Screening of films that contain selenium for a target ionisation energy

An ionisation energy of 6.4 eV, to within 0.1 eV, is sought among 8 films that contain selenium. One candidate at a time is calculated with PBE+D4 in VASP 6.6.1. The geometries used here had been relaxed with PBE.

For each candidate, the band gap from earlier calculations is given in the table below.

\begin{tabular}{lrrr}
\hline
candidate & crystal structure & film & band gap (eV) \\
\hline
Zn3Se2S(11-20) & P3m1 & 8.0 Å & 2.02 \\
BaSe(110) & rock salt & 18.9 Å & 1.67 \\
Si5Se2O8(001) & – & 9 Å, Se at the surface & 2.39 \\
Bi2Se3(001) & Pnma & 22.9 Å & 1.01 \\
In2Se3(100) & Imm2 & 10.4 Å & 1.12 \\
Mg5TeSe3S(100) & Imm2 & 8.6 Å & 2.02 \\
Cd2SeS(11-20) & R-3m & 7.9 Å & 0.27 \\
Zn2CdSeS2(100) & Imm2 & 6.0 Å & 1.88 \\
\hline
\end{tabular}

In earlier results for films that contain selenium, the band gap and the ionisation energy mostly rise together: a larger band gap is accompanied by a higher ionisation energy. The choice of candidates follows this trend.

For Bi2Se3(001), the first candidate, an ionisation energy of 5.4 eV is calculated. The value falls short of the target. Next, Zn3Se2S(11-20) is chosen for its larger band gap (2.02 eV), and 5.8 eV is obtained. As the value lies below the target, Si5Se2O8(001) is selected, having a larger band gap of 2.39 eV. It gives 6.4 eV. This is the crystal that was sought, and the search ends after three runs.